Candidates among crystals of space group I4/mmm for a required mean nearest-neighbour distance

For 17 crystals of space group I4/mmm, the mean nearest-neighbour distance is computed one by one with rSCAN using VASP 6.6.1, until a value of 3.01 Å within 0.05 Å is found.

The candidates are listed below together with their known mean atomic mass.

```
candidate  mean atomic mass (u)
MnAu2                       150
Sn4PbTe5                    132
SnPb2Se3                    128
HfNi2Si2                     70
BaC2                         54
Al3In                        49
BaPd2As2                    100
BaRh2As2                     99
Hf2W3N5                      98
AlO                          21
CaPd2As2                     81
BaZn2As2                     84
Sc2SeO2                      40
ZrTa2C3                      82
HfCo2Si2                     71
LaPd2As2                    100
SrC2                         37
```

For crystals of space group I4/mmm, a larger mean nearest-neighbour distance has mostly been found together with a higher mean atomic mass in earlier results, and candidates are chosen on this basis. A first calculation is made for LaPd2As2, giving 2.69 Å. Too low a value calls for a higher mean atomic mass, and SnPb2Se3, with 128 u, is calculated next, yielding 3.03 Å. This is the crystal that was sought, and the search ends after two runs.